**Which of the crystals of space group Fd-3m has the wanted maximum zone-centre phonon frequency without LO shift**

This section searches 9 crystals of space group Fd-3m for one with a maximum zone-centre phonon frequency without LO shift of 282.2 cm⁻¹. A deviation of 9.0 cm⁻¹ is allowed. Each candidate is calculated separately with r2SCAN in GPAW. For each candidate, the mean nearest-neighbour distance is already known from earlier work. The table shows these values.

```
candidate  mean nearest-neighbour distance (Å)
LiZn                                     2.645
LiCd                                     2.887
LiPb                                     3.203
LiAl                                     2.753
LiGa                                     2.688
MgZn                                     2.815
ZnAu                                     2.756
ZnCd                                     2.879
LiIn                                     2.950
```

Earlier results for crystals of space group Fd-3m show a trend. Those with a larger mean nearest-neighbour distance mostly have a lower maximum zone-centre phonon frequency without LO shift. We use this to guide the choice. For the first run, I chose LiZn. Its calculated maximum zone-centre phonon frequency without LO shift is 405.9 cm⁻¹. This is too high. The next choice is ZnCd, which has a larger mean nearest-neighbour distance of 2.879 Å. Its result is 119.4 cm⁻¹. A straight line through the last two results puts the target at a mean nearest-neighbour distance of about 2.746 Å. Of the remaining candidates, LiAl comes nearest, with 2.753 Å. It gives 363.6 cm⁻¹. I drew a straight line through the last two results. It meets the target at a mean nearest-neighbour distance of roughly 2.795 Å. MgZn is nearest to this, with 2.815 Å, and gives 287.0 cm⁻¹. This crystal meets the target. No further candidates need to be checked.